For W3MoS8 (Imm2), the biaxial strain in the (010) plane is changed until the density is 7.329 g/cm³, within 0.020 g/cm³. All runs are done with PET-OMat-S+D3(BJ) in UPET. Only the values -2, -1, 0, +1 and +2 % can be sampled in the calculations.

At 0 %, the first run gives 7.106 g/cm³.

The value is too low at this point. We moved to -1 %, since stretching a crystal usually lowers its density. The new value is 7.216 g/cm³.

The last two runs, joined by a straight line, point to about -2.0 %. At -2 %, the nearest available setting, the result is 7.328 g/cm³.

The value is within the tolerance. No further runs are needed. The search took three runs.